# The volume per atom of AlInAs2 (P-4m2) and the biaxial strain in the (001) plane that delivers it

Calculations with r2SCAN+D3(BJ), run in VASP, are used to find the biaxial strain in the (001) plane that brings the volume per atom of AlInAs2 (P-4m2) to 24.381 Å³, allowing 0.060 Å³ either way. The choice is limited, as the calculations can be carried out only at -3.6, -2.4, -1.2 and 0 %.

Starting at 0 %, we obtain 25.122 Å³. So far the value is too high. Since stretching a crystal usually gives it more volume, the next setting to try is -1.2 %, which gives 24.833 Å³. A straight line through the last two runs reaches the target at about -3.1 %. The nearest available setting is -3.6 %, which gives 24.213 Å³. A linear estimate from the last two runs points to roughly -2.9 %, so the next run is at -2.4 %, the nearest available, giving 24.529 Å³. The search ends without a match. The target of 24.381 Å³ lies between the results for -3.6 % and -2.4 %, which are neighbouring settings, but neither comes within the tolerance. The closer of the two is -2.4 %, at 24.529 Å³, and a straight line between the two results would reach the target at about -3.0 %.